The question is which of 12 crystals that contain sulfur has a band gap of 1.302 eV, within 0.030 eV. Candidates were calculated one after another with HSE06@PBE using GPAW. The crystal structures had previously been relaxed with r2SCAN+D3(BJ). Each candidate's mean atomic mass, known beforehand, is shown below.

| candidate | mean atomic mass (u) |
|---|---|
| W3TeSe2S3 (Cm) | 103.7 |
| In4SeS3 (P3m1) | 79.3 |
| Zr2HfS6 (P-3m1) | 61.5 |
| In2SeS (Pm) | 85.2 |
| Sn2SeS3 (P-1) | 68.8 |
| Bi2S3 (R-3m) | 102.8 |
| Pt2SnSe4S2 (C2) | 98.8 |
| W2SeS3 (Pm) | 90.5 |
| MoS2 (R3m) | 53.4 |
| HfS2 (CdI2 type) | 80.9 |
| In8Te3Se3S2 (Pm) | 100.1 |
| W4Se7S (P3m1) | 110.0 |

For crystals that contain sulfur, earlier results indicate that the band gap is mostly smaller where the mean atomic mass is higher. This was taken into account when the candidates were chosen.

1. The calculation for Bi2S3, taken first, gave 1.270 eV.
2. A crystal with a lower mean atomic mass was needed after this low value, and In8Te3Se3S2, at 100.1 u, was calculated, giving 0.901 eV.
3. For In8Te3Se3S2, the value departed from the target, showing that the mean atomic mass is not all that matters. The search went on. As the value fell short of the target, In4SeS3, whose mean atomic mass is lower at 79.3 u, was calculated next and gave 1.425 eV.
4. The two most recent results, joined by a straight line, point to a mean atomic mass of roughly 84.2 u. In2SeS, with 85.2 u, is the nearest remaining candidate, and its calculation gave 1.300 eV.

This crystal was therefore identified as the one sought, after four runs.